# Finding the biaxial strain in the (100) plane that gives Ni3Pd (Cmmm) the wanted mean nearest-neighbour distance

To find out which biaxial strain in the (100) plane brought the mean nearest-neighbour distance of Ni3Pd (Cmmm) to 2.48 Å (within 0.01 Å), I did a series of calculations in VASP with PBEsol. The set of settings open to calculation was -3.6, -2.4, -1.2 and 0 %, and nothing else.

The first run, at 0 %, gave 2.53 Å. Since stretching a crystal usually moves its atoms apart and the current value was too high, the next run went to -2.4 %. That run gave 2.50 Å. A linear estimate from the previous two points gave about -4.0 %. I ran the nearest available setting, -3.6 %, which gave 2.48 Å. With that run inside the tolerance, the search was complete after three runs.

All runs mentioned so far are collected below in the order they were carried out.

```
strain (%),mean nearest-neighbour distance (Å)
0,2.53
-2.4,2.50
-3.6,2.48
```